Search over 12 crystals that contain aluminium for a minimum direct gap of 4.8 eV, within 0.2 eV. Method: PBE. Program: Elk 10.4.9. One candidate per run.

The mean atomic mass of each candidate is already known:

```
candidate,structure,mean atomic mass (u)
Al2InAs2P,Imm2,58
Al6SbAs2P3,P3m1,44
LaAlO3,R-3c,43
AlCl3,R-3c,33
AlInO3,R3m,38
K2AlAgCl6,Fm-3m,43
AlGaSbAs,R3m,73
AlInO3,R3c,38
AlSb,wurtzite,74
AlInAs2,R3m,73
NaAlO2,R-3m,20
ScAlO3,R3m,24
```

For crystals that contain aluminium, earlier results indicate that the minimum direct gap is mostly smaller where the mean atomic mass is higher. The search uses this to decide which candidate to try. AlGaSbAs is calculated first. It gives 0.2 eV. Too low. Next is a crystal with a lower mean atomic mass, NaAlO2 at 20 u. Result: 4.8 eV. This is the crystal searched for. The search ends.